Task: among 11 single layers, locate one whose effective hole mass lies within 0.080 mₑ of 1.873 mₑ. Each candidate gets its own r2SCAN calculation in GPAW. Before these calculations, another method, PBEsol, relaxes the crystal structures. The table lists the band gap of every candidate, taken from earlier calculations.

```
candidate  band gap (eV)
PbIBr               3.13
ZnSiCl6             4.40
HgPSe2S             1.88
PbSb2Te4            1.00
SrIBr               5.01
InI                 2.31
KBiCl4              3.08
NaBiCl4             3.21
LiBiCl4             3.28
HgSbSe2S            1.11
SnIBr               2.52
```

For single layers, earlier results link a larger band gap to a larger effective hole mass in most cases. That guides which candidate comes next.

PbIBr goes first, with an effective hole mass of 1.411 mₑ.

That is too low, so we move to a crystal with a larger band gap: LiBiCl4, at 3.28 eV. It gives 1.139 mₑ.

LiBiCl4 goes the wrong way despite its band gap. The band gap alone does not decide the outcome, and the search goes on. Since the value is too low, we try ZnSiCl6, which has a larger band gap (4.40 eV). Result: 1.874 mₑ.

This crystal fits 1.873 mₑ, so the search closes after three runs.